Among 8 crystals with the rutile structure, I looked for one with an elastic constant C12 of 247.7 GPa, give or take 5.0 GPa. Each candidate was calculated separately with MACE-MPA-0 in MACE.

For each candidate, the formation energy is already available from earlier calculations:

| candidate | formation energy (eV/atom) |
|---|---|
| V2N | −0.98 |
| SnO2 | −1.82 |
| RuO2 | −1.17 |
| GeO2 | −1.78 |
| Ti2N | −1.35 |
| NbO2 | −2.59 |
| SiO2 | −2.78 |
| Zr2N | −1.26 |

For crystals with the rutile structure, earlier results suggest that those with a higher formation energy mostly have a higher elastic constant C12 too. That helps narrow down which candidate to try.

The first calculation is for SnO2. It gives 139.3 GPa.

Too low means going to a higher formation energy. For V2N (formation energy −0.98 eV/atom) the result is 332.8 GPa.

Drawing a straight line through the previous two points, the target should be near a formation energy of −1.35 eV/atom. The nearest remaining candidate is Ti2N, at −1.35 eV/atom, which gives 154.8 GPa.

A straight line through the last two results puts the target at a formation energy of about −1.16 eV/atom. Of the candidates left, RuO2 is closest (−1.17 eV/atom), and it gives 187.9 GPa.

After four runs, I have to report that the search came up empty. The results and the search rule both point to a formation energy somewhere between −1.17 eV/atom and −0.98 eV/atom, and there's no untried candidate in that interval. RuO2's value of 187.9 GPa was the nearest we got.